Using MACE-MPA-0 in MACE, we search for the strain along [001] under uniaxial stress that gives WO3 (Cmcm) a volume per atom of 14.57 Å³, within 0.02 Å³. The settings available for the runs were 0, +1.2, +2.4 and +3.6 %, and no others.

At +3.6 %, the first calculation gives 14.81 Å³.

The value so far is too high. Since stretching a crystal usually gives it more volume, the next setting should lie on the side that corrects this, so we try +1.2 %, which gives 14.57 Å³.

That is close enough to the target of 14.57 Å³, and the search stops after two runs.